Using PET-OMat-S in UPET 0.3.1, we calculate the mean nearest-neighbour distance of 10 crystals that contain mercury one at a time until we find one that reaches 2.52 Å within 0.01 Å. The mean atomic mass of each candidate is known beforehand and is listed below.

```
candidate,mean atomic mass (u)
Zn3HgSe2S2 (Pmm2),77
GaAuHg2Se3S (Cm),117
CdHgSeS (R3m),106
CdHgTeS (P2),118
Zn3Hg3Te5Se (P3m1),126
Cd3HgAs8 (C222),95
Zn2Cd2Hg2Se3S3 (Pm),91
Hg2SeS (Pmn2_1),128
Ag2HgSnSe2S2 (Fmm2),95
Hg2PbSe2S (P-3m1),133
```

Within crystals that contain mercury, earlier results show that a larger mean nearest-neighbour distance is mostly found together with a higher mean atomic mass, and we let this guide the choice.

For the first candidate, Zn3Hg3Te5Se, the mean nearest-neighbour distance comes to 2.71 Å. This is too high, so a crystal with a lower mean atomic mass is chosen next: Cd3HgAs8, with a mean atomic mass of 95 u. It gives 2.57 Å. As the last result is too high, we pick Zn2Cd2Hg2Se3S3, whose mean atomic mass of 91 u is lower, and find 2.52 Å. The result lies close enough to the target of 2.52 Å, and this crystal is therefore the one sought.